The target is a volume per atom of 13.125 Å³ for Al6Cu3IrRu4 (Amm2), with a tolerance of 0.010 Å³. The setting varied is biaxial strain in the (001) plane. Each run is a PET-MAD-S 1.6 calculation in UPET 0.3.1. The choice of setting is limited to 0, +0.5, +1 and +1.5 %.

The first calculation is done at +1 %. It gives 13.290 Å³. The value so far is too high. It is known that stretching a crystal usually gives it more volume. The next setting is therefore 0 %. It gives 13.124 Å³. That is within the allowed distance from 13.125 Å³. The search is complete.